**Search across crystals of three elements for a given refractive index**

Which of the 11 crystals of three elements has a refractive index of 2.373, to within 0.020? The refractive index is calculated for one candidate at a time with PBEsol in VASP 6.6.1.

The minimum direct gap of each candidate is known from earlier calculations and is listed below.

| candidate | structure | minimum direct gap (eV) |
|---|---|---|
| HfGeO4 | P-42_1m | 2.51 |
| GaCuO2 | P6_3/mmc | 1.65 |
| SiCN2 | Pmn2_1 | 2.28 |
| ZnSiO3 | R3c | 3.67 |
| Ca2SbCl | P3m1 | 1.37 |
| ZnSO4 | I-4 | 5.18 |
| NaAgBr2 | P4/mmm | 2.51 |
| V2Cd2O7 | Fd-3m | 1.75 |
| NaAgCl2 | P4/mmm | 3.27 |
| Na2PtCl6 | Fm-3m | 1.55 |
| Sr2SnO4 | I4/mmm | 3.19 |

The search draws on a trend seen in earlier results for crystals of three elements, where a larger minimum direct gap mostly comes with a lower refractive index.

For the first candidate, NaAgBr2, the result is 2.166.

Since the value is too low, SiCN2 is tried next because of its smaller minimum direct gap of 2.28 eV. Its result is 2.384.

The value is close enough to 2.373, so this is the crystal required.